The aim was to find which of 11 crystals that contain tin had a minimum direct gap of 0.76 eV, within 0.03 eV. The minimum direct gap was calculated for one candidate at a time with PBE+D3(BJ) in GPAW.

Values of the mean nearest-neighbour distance from earlier calculations are given below for all candidates.

```
candidate   structure  mean nearest-neighbour distance (Å)
PtSn2Se4S2         Cm                               2.5503
ZrSnS4           P3m1                               2.5660
ZrSn2Se2S4       P3m1                               2.6037
PtSn2Se2S4       P3m1                               2.5564
HfSn3S8         P-3m1                               2.5667
MgSn5O6            Pm                               2.0897
Sn2Se3S            Pm                               2.6634
SnPbI6             R3                               2.9462
ZrSnS4          P-3m1                               2.5659
GeSn3SeS7        P3m1                               2.5569
SiSn4Se10       P-3m1                               2.6783
```

The candidates were ordered using earlier results for crystals that contain tin: in those, a larger mean nearest-neighbour distance mostly meant a smaller minimum direct gap. The first candidate was SnPbI6, with a minimum direct gap of 0.72 eV. Since the value fell short of the target, SiSn4Se10, with its smaller mean nearest-neighbour distance of 2.6783 Å, was taken next, giving 0.71 eV. Against the rule of thumb, SiSn4Se10 took the result further from the target. The mean nearest-neighbour distance was clearly not the only factor, and the search continued. Being too low, the result pointed to a smaller mean nearest-neighbour distance. Sn2Se3S (2.6634 Å) was calculated next and gave 0.73 eV. Its result matched 0.76 eV within the tolerance, which made it the crystal looked for.